**Finding a crystal with a given transverse speed of sound among crystals of space group Fm-3m**

This section searches 14 crystals of space group Fm-3m for one with a transverse speed of sound of 1.644 km/s, to within 0.100 km/s. Candidates are calculated one at a time with r2SCAN in the unnamed plane-wave code. For each candidate, the mean nearest-neighbour distance is already known from earlier calculations. These values are listed below.

```
candidate  mean nearest-neighbour distance (Å)
KLaSn2O6                                  2.19
K2TaSbO6                                  2.15
Ba2AlOsS6                                 2.57
YCd3                                      3.09
Rb2SnCl6                                  2.70
CaMnF6                                    1.86
BaSrTi2O6                                 2.14
BaLaZr2O6                                 2.26
KLaZr2O6                                  2.24
BaLaTi2O6                                 2.15
SrNb2PbO6                                 2.19
Ti6AlSnC2                                 2.27
K2WCl6                                    2.61
Ca2SiGeO6                                 1.95
```

Among crystals of space group Fm-3m, earlier results show that those with a larger mean nearest-neighbour distance mostly have a lower transverse speed of sound. This trend guided the choice of candidates.

The first candidate is BaLaTi2O6, and its transverse speed of sound comes out as 4.143 km/s. As this is above the target, the next candidate is Rb2SnCl6, whose mean nearest-neighbour distance of 2.70 Å is larger. Its calculation yields 1.571 km/s. This crystal therefore meets the target of 1.644 km/s, and no further candidates need to be examined.